Which of 11 crystals of four elements has a minimum direct gap of 1.0 eV, within 0.2 eV? To answer this, revPBE calculations are run in GPAW on one candidate after another. Before these calculations, the structures were relaxed with a different method, LDA. Each candidate's mean atomic mass is known from the outset and is listed below.

| candidate | structure | mean atomic mass (u) |
|---|---|---|
| Ca2TaAlO6 | I4/m | 38.4 |
| ZnCd2SeS2 | Cm | 72.2 |
| Bi5SbTe5Se4 | Cm | 141.4 |
| ZrTiMn2O6 | R3 | 34.5 |
| Na2Ag2TeSe | P4mm | 78.0 |
| ZnCdHgS3 | Imm2 | 79.1 |
| K5AuBiP | P6_3mc | 79.1 |
| SrCaHf2O6 | Imm2 | 58.1 |
| Mg3Cd4HgSe8 | Pm | 84.7 |
| TiSiN2O | Cc | 24.0 |
| SrCaSn2O6 | Imm2 | 46.1 |

Earlier results for crystals of four elements indicate that a higher mean atomic mass mostly goes together with a smaller minimum direct gap. The choice of candidates was based on this.

1. The search begins with ZrTiMn2O6, for which the calculation gives 1.3 eV.
2. As this is above the target, the next candidate is Ca2TaAlO6, whose mean atomic mass of 38.4 u is higher. Its calculation yields 4.2 eV.
3. Against the rule of thumb, Ca2TaAlO6 lies further from the target than the previous candidate. Evidently the mean atomic mass is not all that counts, and further candidates are considered. Since the result lies above the target, the next candidate should have a higher mean atomic mass. This is Mg3Cd4HgSe8, with 84.7 u, and its calculation gives 1.1 eV.

This crystal therefore meets the target of 1.0 eV, and no further candidates need to be examined.